Goal: find the strain along [100] under uniaxial stress at which CdGeP2 (I-42d) has a uniaxial stress of 0.9 GPa, within 0.1 GPa. We use PET-MAD-S 1.6+D3(BJ) calculations in UPET. The data set covers -1.5, -0.75, +0.75 and +1.5 % and no other settings.

The first run, at -0.75 %, gives -0.5 GPa.
So far the result is too low. We know that more stretching needs more tensile stress. This points to +1.5 %, which gives 1.0 GPa.
The target is met within the tolerance. The search ends after two runs.